### The share of Ni replaced by Pt required for a chosen mean nearest-neighbour distance in Ni4Si3Ge (Pm)

The task is to find the share of Ni replaced by Pt that puts the mean nearest-neighbour distance of Ni4Si3Ge (Pm) at 2.439 Å, with a tolerance of 0.007 Å. We calculate with PET-OMat-S, using UPET. The available settings are 0, 25, 50, 75 and 100 %. There are no runs at any other setting.

At 50 %, the result is 2.377 Å.

25 % next, since the result is too low and a single run shows no direction. It gives 2.341 Å.

On a straight line through the last two results, the target sits at about 93 %. At 100 %, the nearest setting, we get 2.443 Å.

This lies within the tolerance of the target, and the search is done.